**Screening films with (001) faces by surface energy**

Which of 14 films with (001) faces has a surface energy of 1.623 J/m², within 0.100 J/m²? The surface energy is calculated for one candidate at a time with PBEsol in GPAW.

The following table gives the mean nearest-neighbour distance of the candidates, taken from earlier calculations.

```
candidate         crystal structure    film  mean nearest-neighbour distance (Å)
Co2Cu2Ag(001)                  C2/m   4.3 Å                                 2.43
MnAlGe(001)                  P4/nmm  17.5 Å                                 2.54
Na3PS4(001)                   I-43m  10.4 Å                                 2.35
FeSi(001)                     P2_13   4.4 Å                                 2.29
TiTa2Si3Ge3(001)                 C2  20.0 Å                                 2.60
Na3AlP2(001)                   Ibam   9.0 Å                                 2.58
MgZn2O3(001)                   Immm   9.0 Å                                 2.05
YS(001)                   rock salt   5.5 Å                                 2.73
Ge3Sn4(001)                    C2/m  12.3 Å                                 2.81
HfGe2(001)                     Cmcm   3.8 Å                                 2.62
VC(001)                   rock salt   4.1 Å                                 2.00
HfN(001)                  rock salt  11.2 Å                                 2.22
Al4Ga(001)                     C2/m  12.1 Å                                 2.74
CoB(001)                       Pnma   7.8 Å                                 1.91
```

Among films with (001) faces, a larger mean nearest-neighbour distance mostly goes with a lower surface energy, as earlier results show. We use this to choose among the candidates. The first candidate is MgZn2O3(001). Its surface energy comes out as 1.749 J/m². The value exceeds the target, so a crystal with a larger mean nearest-neighbour distance comes next. For HfN(001), with 2.22 Å, the result is 1.717 J/m². This result is within the tolerance, so this is the crystal being sought.